### Crystals of space group I-4m2: search for a given maximum zone-centre phonon frequency without LO shift

Among 14 crystals of space group I-4m2, we looked for a maximum zone-centre phonon frequency without LO shift of 102.03 cm⁻¹ to within 20.00 cm⁻¹, calculating one candidate at a time with PET-OMAD-S in UPET. Each candidate's volume per atom had been calculated earlier. These values are given below.

```
candidate  volume per atom (Å³)
Al2GaAsP2                 21.13
HfNiRuSi2                 14.14
Si2Ge2SnC                 18.81
CdPb4Se5                  36.18
GaGeBiSe4                 23.85
GaIn2AsP2                 24.43
In2BAsP2                  20.75
Al2InN3                   11.99
GeBi2Te4                  32.30
YSc2GaN4                  11.71
Ga3SbP2                   22.64
In3As2N                   23.33
Si9C                      17.77
GeSb2Se4                  25.27
```

The choice followed earlier results for crystals of space group I-4m2, in which a larger volume per atom was mostly accompanied by a lower maximum zone-centre phonon frequency without LO shift.

The search began with GaIn2AsP2. Its maximum zone-centre phonon frequency without LO shift was 323.80 cm⁻¹. Since the result was too high, we chose GeBi2Te4, with a larger volume per atom (32.30 Å³). Its result was 109.49 cm⁻¹. So this was the crystal in question, found after two runs.